Which of 9 crystals that contain cadmium has a maximum zone-centre phonon frequency without LO shift of 310.30 cm⁻¹, within 4.00 cm⁻¹? The maximum zone-centre phonon frequency without LO shift is calculated with PET-OMAD-S+D3(BJ) in UPET 0.3.1, one candidate at a time. The mean atomic mass of each candidate is already known:

```
candidate	mean atomic mass (u)
Cd5Te2Se2S (R3m)	100.7
MgCd5S6 (P3m1)	64.9
MgZn2CdSe4 (Pm)	72.9
Mg2CdCl6 (C2/m)	41.5
CdZnS2 (P-4m2)	60.5
Mg2Cd3Hg3Se8 (P222)	101.2
KYCd2Cl8 (Cm)	53.0
Cd2TeSe (R3m)	107.8
CdSiAs2 (I-42d)	72.6
```

Guide for the search: among crystals that contain cadmium, the mean atomic mass and the maximum zone-centre phonon frequency without LO shift have mostly moved in opposite directions in earlier results, a higher mean atomic mass going with a lower maximum zone-centre phonon frequency without LO shift.

Started with Cd5Te2Se2S. Its maximum zone-centre phonon frequency without LO shift comes out at 284.66 cm⁻¹.

Too low, so next a crystal with a lower mean atomic mass: MgZn2CdSe4 (mean atomic mass 72.9 u), which gives 307.99 cm⁻¹.

This is the crystal sought (target 310.30 cm⁻¹). Search stopped after two runs.